### Volume per atom of BeTe (zinc blende) as a function of biaxial strain in the (001) plane

We look for the biaxial strain in the (001) plane at which BeTe (zinc blende) has a volume per atom of 22.271 Å³, within 0.030 Å³. The runs use PBEsol in GPAW 26.7.0. Runs can be carried out at 0, +0.75, +1.5 and +2.25 % and at no other setting.

Starting at 0 % gives 22.065 Å³.

With the value too low, the next setting is chosen on the side indicated by physics: stretching a crystal usually gives it more volume. This gives +1.5 %, with the result 22.450 Å³.

From the last two runs, a straight line puts the target near +0.80 %. Taking the closest setting, +0.75 %, gives 22.259 Å³.

The result lies within the tolerance, and the search stops here, after three runs.